The goal is a density of 8.76 g/cm³ for TiRh (P4/mmm), within 0.01 g/cm³, by adjusting the biaxial strain in the (110) plane. The runs below were done with revTPSS in VASP. Of all the settings one might want, only -3, -2, -1 and 0 % can actually be computed.

The first run, at 0 %, gives 8.63 g/cm³. So far the result is too low, and because stretching a crystal usually lowers its density, the search moves to -1 %. That run gives 8.70 g/cm³. A linear estimate based on the last two runs suggests -1.9 %. The closest setting is -2 %, and the calculation there gives 8.77 g/cm³. This result is close enough to 8.76 g/cm³, and the search ends after three runs.